Which of 16 crystals of space group C2 has a band gap of 1.84 eV, within 0.10 eV? The band gap is calculated for one candidate at a time with PBEsol in GPAW. For each candidate, the mean nearest-neighbour distance has already been calculated. These values are as follows.

| candidate | mean nearest-neighbour distance (Å) |
|---|---|
| Ga3In4As7 | 2.523 |
| GaAg2BSe2S2 | 2.160 |
| ZnAlInTe2S2 | 2.417 |
| Cd2Ge2AsP3 | 2.401 |
| Mg2Ag4SiGeTe8 | 2.641 |
| Zn2Cu4GeSnSe8 | 2.406 |
| V2ZnO6 | 1.735 |
| LuYSi2O7 | 1.748 |
| Si2Ge3SnN8 | 1.787 |
| SiSnS4 | 2.204 |
| Si3SnO8 | 1.660 |
| Zn4SiPb3As8 | 2.455 |
| Al2Ag2Se3S | 2.375 |
| TaAlAs | 2.626 |
| Nb6As5P | 2.570 |
| InAu4Si | 2.539 |

The selection is guided by a trend seen in earlier results for crystals of space group C2: those with a larger mean nearest-neighbour distance tend to have a smaller band gap. Al2Ag2Se3S is calculated first. Its band gap is 1.28 eV. The value lies below the target. Moving to a smaller mean nearest-neighbour distance, the next choice is SiSnS4 (mean nearest-neighbour distance: 2.204 Å), with the result 1.60 eV. The straight line through the two most recent results reaches the target near a mean nearest-neighbour distance of 2.076 Å. GaAg2BSe2S2, with 2.160 Å, is the closest candidate left. Its result is 1.09 eV. GaAg2BSe2S2 does not follow the expected trend: its result lies further from the target. This shows that mean nearest-neighbour distance is not all that counts. The search continues. Since the value falls short of the target, the next candidate has a smaller mean nearest-neighbour distance. This is LuYSi2O7 (1.748 Å), which yields 4.74 eV. The value lies above the target. Moving to a larger mean nearest-neighbour distance, the next choice is Si2Ge3SnN8 (mean nearest-neighbour distance: 1.787 Å), with the result 1.86 eV. This is the crystal that was sought, and the search ends here.